## Target lattice parameter a for TiPbTeO2 (I4mm): a scan over pressure

At which pressure does TiPbTeO2 (I4mm) have a lattice parameter a of 3.5956 Å, to within 0.0070 Å? We address this with PBEsol calculations in VASP. Only the settings 0, 5, 10 and 20 GPa were available for the runs.

We begin at 0 GPa. The result is 3.6435 Å. The value obtained so far is too high. Since pressure usually shortens the lattice parameters, the search moves to 5 GPa. This run gives 3.5994 Å. This is close enough to the target value of 3.5956 Å. The search therefore ends.